Which of 16 crystals that contain scandium has an elastic constant C12 of 81.3 GPa, within 5.0 GPa? The elastic constant C12 is calculated for one candidate at a time with PBEsol in the unnamed plane-wave code.

Before the search starts, the mean nearest-neighbour distance of the candidates is already available from earlier calculations. The values are collected here.

| candidate | structure | mean nearest-neighbour distance (Å) |
|---|---|---|
| MgSc3O | Pm-3m | 2.405 |
| Sc5GaN6 | P-3m1 | 2.208 |
| Sc2InN3 | P4/mmm | 2.234 |
| Sc2AlGaO6 | P-6m2 | 1.937 |
| ScFeBi2O6 | R3 | 2.055 |
| Ba2ScNbO6 | P4/mmm | 2.161 |
| YScInN3 | I4mm | 2.252 |
| ScGaN2 | P3m1 | 1.997 |
| LaSc2GaO6 | R3 | 2.045 |
| Sc4GaPt3 | R-3m | 2.791 |
| Sr2ScNbO6 | Fm-3m | 2.156 |
| ScGaO3 | R-3 | 1.968 |
| Sc2GaAg | P4/mmm | 2.906 |
| ScTaRu2 | Heusler | 2.723 |
| ScAl3O6 | R3 | 1.887 |
| Sc4GaN5 | R-3m | 2.203 |

A guide for the search comes from earlier results for crystals that contain scandium. Within this group, a larger mean nearest-neighbour distance mostly goes with a lower elastic constant C12.

The first run is for ScGaN2 and gives 116.8 GPa. The result lies above the target, which points to a larger mean nearest-neighbour distance. The next candidate is YScInN3, with 2.252 Å, and it gives 74.7 GPa. From the last two points, a straight line suggests a mean nearest-neighbour distance of about 2.212 Å. Among those left, Sc5GaN6 is closest at 2.208 Å. Its result is 122.2 GPa. The value is too high, so the search turns to a larger mean nearest-neighbour distance: Sc2InN3, at 2.234 Å, gives 86.2 GPa. That is within the tolerance, so this is the crystal the search was meant to find.